Finding the pressure at which GaInCu2O4 (C2/m) reaches a given mean nearest-neighbour distance

The task is to determine at which pressure the mean nearest-neighbour distance of GaInCu2O4 (C2/m) comes to 1.8750 Å within 0.0010 Å. Each run is a PBEsol calculation in the unnamed plane-wave code. Only the settings 0, 2.5, 5 and 7.5 GPa are open to calculation, so the search proceeds over this list alone.

We begin at 2.5 GPa and obtain 1.8824 Å.

So far the value is too high. Since pressure usually brings the atoms closer together, the next setting should lie on the side that corrects this, and we therefore try 5 GPa, which gives 1.8753 Å. The result is within the tolerance of the target, so we stop here, having made two runs.